Co4SnP (P-6m2): setting the density by pressure

At which pressure does the density of Co4SnP (P-6m2) reach 9.14 g/cm³, within 0.03 g/cm³? Calculations with PBE in VASP answer this. Runs are possible only at 0, 4, 8 and 16 GPa.

With 0 GPa as the starting point, the value is 8.76 g/cm³.
The value so far is too low. Since pressure raises the density, the next run moves to 4 GPa, which gives 8.95 g/cm³.
A straight line through the last two runs reaches the target at about 8.0 GPa. The nearest available setting, 8 GPa, gives 9.13 g/cm³.
This falls within the tolerance, so the search for 9.14 g/cm³ ends with three runs.